We sought the share of Si replaced by C at which the volume per atom of Si3Ge5 (P-43m) reached 22.26 Å³ to within 0.40 Å³, using PBE calculations in VASP. The search was limited to the settings for which runs were possible, namely 0, 33.3, 66.7 and 100 %.

A first run at 100 % gave 14.79 Å³. Because the first run, at an extreme setting, already gave a value that was too low, the search could only move in one direction. 33.3 % came next and gave 19.67 Å³.

The last step went the right way but not far enough, so the next run was at 0 %. It gave 22.37 Å³. The value was within the tolerance, which ended the search. Interpolating between runs, exactly 22.26 Å³ would have been reached at about 1.4 %.